For GaBAsN (P-6m2), the lattice parameter a should come to 3.2994 Å, within 0.0007 Å. Calculations with PBE+D3(BJ) in SIESTA determine the pressure needed. Calculations are available only at the following settings: 0, 0.5, 1, 1.5 and 2 GPa.

Starting at 0 GPa, the run gives 3.3099 Å. So far the result is too high. It is known that pressure usually shortens the lattice parameters. The search therefore continues with 1 GPa and obtains 3.3028 Å. Drawing a straight line through the last two results puts the target near 1.48 GPa. At the nearest setting, 1.5 GPa, the result is 3.2996 Å. The result is close enough to the target of 3.2994 Å, and the search stops here.